The search concerned ScAl2In3N6 (P31m): at which strain along [11-20] under uniaxial stress would its volume per atom be 13.567 Å³, within 0.008 Å³? It was carried out with AM05 in SIESTA 5.4.2. Calculations could be performed at -2.4, -1.6, -0.8 and 0 %, and at these settings alone.

The value obtained in the first run, at 0 %, was 13.635 Å³. The value obtained so far was too high. Since stretching a crystal usually gives it more volume, the next run used -1.6 %, which gave 13.551 Å³.

Because the target fell between the results obtained at -1.6 % and 0 %, the following run was made at -0.8 %. It gave 13.593 Å³. The search ended without success. Between the neighbouring settings -1.6 % and -0.8 % the result crossed the target of 13.567 Å³, but both values lay outside the tolerance. The nearer of the two was -1.6 %, at 13.551 Å³, and a straight line between them gave about -1.30 % for the target.